Question: which of 14 crystals of space group R-3c reaches a longitudinal speed of sound of 7.07 km/s, within 0.20 km/s? I compute candidates one by one using MACE-MPA-0 in MACE. For each candidate, the volume per atom is already known from earlier calculations:

```
candidate  volume per atom (Å³)
AlInS3                    19.69
HgGeO3                    11.36
GaBO3                      8.97
Ga2O3                      9.96
LiAsO3                    11.70
Ni2O3                      9.25
Al2O3                      8.74
ZnCS3                     17.68
In2O3                     13.24
CdGeO3                    10.76
ScBS3                     19.27
ZnSiO3                    11.22
ZnSe3C                    21.62
Sc2O3                     11.95
```

I rely on a trend from earlier results for crystals of space group R-3c: those whose volume per atom is larger mostly have a longitudinal speed of sound that is lower.

I start with ZnSe3C, which gives 3.34 km/s.

That is too low, so I turn to a crystal with a smaller volume per atom: In2O3, at 13.24 Å³. It gives 5.80 km/s.

From a straight line through the two latest results, the target lies near a volume per atom of 8.91 Å³. GaBO3, with 8.97 Å³, is closest and gives 8.15 km/s.

A linear estimate places the target at about 10.93 Å³ in volume per atom. Among the remaining crystals, CdGeO3 (10.76 Å³) is nearest. Its result is 6.27 km/s.

Drawing a straight line through the last two points, I expect the target at a volume per atom of roughly 10.00 Å³. I pick Ga2O3 (9.96 Å³) and get 7.01 km/s.

This crystal fits the requirement. Search complete.